# Finding the pressure that gives GeBi2Te2Se2 (R-3m) a target volume per atom

The question addressed here is what pressure gives GeBi2Te2Se2 (R-3m) a volume per atom of 28.2 Å³, to within 0.1 Å³. Each step is a calculation with r2SCAN+rVV10, carried out in VASP. The available settings are limited to 0, 2, 4 and 6 GPa.

At 2 GPa, the starting point, the result is 27.0 Å³. It is known that pressure lowers the volume per atom. As the value at this point was too low, 0 GPa was chosen next and returned 28.2 Å³. That lies close enough to 28.2 Å³, and the search stops after two runs.